### Which biaxial strain in the (11-20) plane gives HgS (P3_221) the wanted in-plane stress

Question: which biaxial strain in the (11-20) plane brings the in-plane stress of HgS (P3_221) to 0.423 GPa, within 0.080 GPa? Method: r2SCAN+D3(BJ) in VASP 6.6.1. The settings that can be computed are -1.5, -0.75, +0.75 and +1.5 %.

At -0.75 %, the first result is -0.399 GPa. The value so far is too low. It is known that more stretching needs more tensile stress. The next setting is therefore +1.5 %. It gives 0.711 GPa. A straight line through the last two runs reaches the target at about +0.92 %. The nearest available setting is +0.75 %. It gives 0.372 GPa. The target is met at +0.75 %, where the value is 0.372 GPa.